# Searching crystals of three elements for a given mean nearest-neighbour distance

The question addressed here is which of 14 crystals of three elements reaches a mean nearest-neighbour distance of 2.697 Å, allowing a deviation of 0.050 Å. Candidates were calculated singly with RPBE in SIESTA 5.4.2. The following table gives the previously known mean atomic mass for every candidate.

| candidate | structure | mean atomic mass (u) |
|---|---|---|
| TiWO5 | Pmn2_1 | 44.53 |
| Sc6BiSb | P-6m2 | 75.06 |
| Hf3GeO8 | P3 | 61.34 |
| Nb4Cu3Ir | P4/mmm | 94.31 |
| KScO2 | R-3m | 29.01 |
| ZrHfSi4 | F222 | 63.68 |
| ReW2Mo | Ama2 | 162.46 |
| BaGa4Cu3 | P4/mmm | 75.86 |
| MgCdTe2 | P3m1 | 97.98 |
| Al2CoRh | P4/mmm | 53.95 |
| YScN2 | P4/mmm | 40.47 |
| Sn2SN2 | P6_3/mmc | 59.50 |
| Na3Li3Bi2 | P3m1 | 63.47 |
| In3Sb2P | I-4m2 | 103.16 |

For crystals of three elements, earlier results indicate that the mean nearest-neighbour distance is mostly larger where the mean atomic mass is higher. The choice of candidates follows this tendency.

For Nb4Cu3Ir, the first candidate, the calculated mean nearest-neighbour distance is 2.782 Å. As the result exceeds the target, the search moves to a lower mean atomic mass. The next candidate, BaGa4Cu3 (75.86 u), yields 2.714 Å. The result falls within the tolerance, so this crystal is the one that was looked for, and the search ends after two runs.